**Finding the number of layers that gives BN (P-6m2) a chosen band gap**

At which number of layers does the band gap of BN (P-6m2) come to 4.399 eV, within 0.020 eV? The following runs with PBE in FLEUR settle this. The relaxation of the structures was carried out with rev-vdW-DF2, before the calculations reported here. Only the settings 1, 2, 3 and 4 layers can be used for runs.

We start at 1 layer and obtain 4.670 eV.

The first run used the setting at one end of the available range, and its result was too high. That leaves only the settings on one side, so the workflow moves on to 2 layers, which gives 4.459 eV.

The result moved toward the target without reaching it, so the next run goes further, to 3 layers, and gives 4.411 eV.

This meets the target within the tolerance, and the search is complete after three runs.